## Matching a wanted Debye temperature among crystals of four elements

Here the aim is to find, among 11 crystals of four elements, one with a Debye temperature of 445.6 K, within 20.0 K. The calculations use PET-MAD-S 1.6+D3(BJ) in UPET and cover one candidate at a time. The candidates and their known values of mean atomic mass are shown below.

| candidate | structure | mean atomic mass (u) |
|---|---|---|
| La2CdNiO6 | R3 | 54.5 |
| Hf3SiGe2N8 | Pm | 58.6 |
| HfSi2Ge3N8 | C2 | 40.3 |
| GaIn2As2P | P-4m2 | 80.0 |
| LiIn3P2Te2 | P-4m2 | 83.6 |
| Mg5PbSe3S3 | Cm | 55.2 |
| AlGa2In3P6 | Cm | 58.1 |
| HfTi2Si3C6 | Cm | 35.9 |
| Mg2Zn3SeS4 | R3m | 45.2 |
| Sc2Al2GaN5 | C2/m | 28.4 |
| Sc2In2N3F3 | C2 | 41.9 |

For crystals of four elements, a higher mean atomic mass mostly goes with a lower Debye temperature. The search uses this as a guide.

The search begins with Hf3SiGe2N8, which gives 306.4 K. The value is too low. So the search moves to a lower mean atomic mass. The next candidate is Sc2In2N3F3 (41.9 u), which gives 442.7 K. The value is close enough to 445.6 K. This crystal is therefore the answer.